Screening of crystals that contain palladium for a target transverse speed of sound

To identify which of 15 crystals that contain palladium reaches a transverse speed of sound of 2.62 km/s within 0.06 km/s, the transverse speed of sound is calculated candidate by candidate with MACE-MPA-0 as implemented in MACE.

The mean atomic mass is already known for each candidate and is listed in the following table.

| candidate | structure | mean atomic mass (u) |
|---|---|---|
| AlPd | CsCl type | 66.7 |
| InPd | CsCl type | 110.6 |
| Mg2Co3Pd3C2 | P-4m2 | 56.9 |
| TiNi2PdGe4 | Pm | 70.3 |
| PdPtS2 | P2/m | 91.4 |
| Ni5Cu4Pd3Sn4 | Pmmm | 83.9 |
| NiPd5Sn8 | P1 | 110.0 |
| FeNi4Pd | P-3m1 | 66.2 |
| CoNi2Pd | P3m1 | 70.7 |
| Co3PdSiGe | Pmma | 64.0 |
| FePd3 | C2/m | 93.8 |
| Ni7PdSi8 | Cm | 46.4 |
| NiPd | P4mm | 82.6 |
| PdGeAs | half-Heusler | 84.7 |
| Sc4Pd3PtSb4 | P-43m | 98.4 |

Earlier results for crystals that contain palladium show that those with a higher mean atomic mass mostly have a lower transverse speed of sound. This trend was used to guide the choice of candidates. The search is begun with InPd, giving 1.52 km/s. The result lies below the target. Accordingly, TiNi2PdGe4, whose mean atomic mass of 70.3 u is lower, is calculated next and gives 2.06 km/s. This result is too low, so a crystal with a lower mean atomic mass is taken next: Mg2Co3Pd3C2, with a mean atomic mass of 56.9 u. It gives 2.62 km/s. This crystal meets the target within the tolerance and is thus the one being looked for.